Task: find the share of Mg replaced by Cd at which the lattice parameter a of MgZnO2 (P3m1) reaches 3.369 Å, within 0.005 Å. Calculations with PBEsol in the unnamed plane-wave code answer this. The available settings are 0, 33.3, 66.7 and 100 %, and nothing in between can be run.

At 33.3 %, the first result is 3.312 Å. Below target. A second run at 0 % is needed to see the direction, and it gives 3.265 Å. The last two results, joined by a straight line, point to about 74 %. At 66.7 %, the closest setting, the value is 3.347 Å. Drawing a straight line through the last two results puts the target at about 85 %. The run at 100 %, the nearest setting, gives 3.370 Å. Here the search ends, since the result is within the tolerance.

Below, each run from the text above appears in sequence.

```
share replaced (%),a (Å)
33.3,3.312
0,3.265
66.7,3.347
100,3.370
```